# Matching a desired shear modulus within crystals that contain oxygen

Which of 10 crystals that contain oxygen has a shear modulus of 20.2 GPa, within 3.0 GPa? Candidates are calculated one at a time with MACE-MPA-0 in MACE 0.3.16.

The table below gives the formation energy of each candidate. All values come from earlier calculations.

| candidate | formation energy (eV/atom) |
|---|---|
| TaNbRu2O8 (Immm) | -1.9752 |
| CdSiGeSnO7 (P1) | -2.0255 |
| Hf2SiGeO8 (P2/c) | -3.0615 |
| Ge3Sn9O16 (C222) | -1.5904 |
| Ca12Si3SnO4 (Im-3m) | -1.5718 |
| CuAgO (Cmme) | -0.3537 |
| InAgGe2O6 (R-3) | -1.4437 |
| GeSnO4 (Pmmm) | -1.7284 |
| BaSrRuO4 (I4mm) | -2.1691 |
| MgCdO2 (P-4m2) | -1.9298 |

Earlier results for crystals that contain oxygen show that those with a higher formation energy mostly have a lower shear modulus. This guides the choice among the candidates.

1. The first calculation, for GeSnO4, gives 98.2 GPa.
2. The result is above the target. A higher formation energy is chosen next: CuAgO, with -0.3537 eV/atom, which gives 4.0 GPa.
3. Since the value is too low, InAgGe2O6 is taken next for its lower formation energy of -1.4437 eV/atom. The result is 22.1 GPa.

The result agrees with the target of 20.2 GPa within the tolerance. This crystal is the one looked for.